This part of the data set asks which of 10 crystals of space group Imm2 has a bulk modulus of 262.57 GPa, within 7.00 GPa. The bulk modulus is calculated for one candidate at a time with PBE in VASP. Previous calculations provide the formation energy of each candidate. They are summarised in the table below.

```json
[
  {"candidate": "Al3SbAs2", "formation energy (eV/atom)": -0.3606},
  {"candidate": "Ga2InN3", "formation energy (eV/atom)": -0.2466},
  {"candidate": "In3SbAs2", "formation energy (eV/atom)": -0.1902},
  {"candidate": "ZnHg2TeS2", "formation energy (eV/atom)": -0.2872},
  {"candidate": "Ga3SbAs2", "formation energy (eV/atom)": -0.2676},
  {"candidate": "Nb2CS", "formation energy (eV/atom)": -0.6871},
  {"candidate": "B3PN2", "formation energy (eV/atom)": -0.5070},
  {"candidate": "Ga5Sb4As", "formation energy (eV/atom)": -0.1878},
  {"candidate": "In3SbP2", "formation energy (eV/atom)": -0.1673},
  {"candidate": "In3As2P", "formation energy (eV/atom)": -0.2360}
]
```

Among crystals of space group Imm2, earlier results suggest that the bulk modulus mostly falls as the formation energy rises. The search uses this to choose the next candidate.

The search starts with ZnHg2TeS2, whose bulk modulus turns out to be 48.40 GPa.

Too low, so the next choice is B3PN2, whose formation energy is lower (-0.5070 eV/atom). The result is 259.93 GPa.

This crystal meets the target of 262.57 GPa, which ends the search.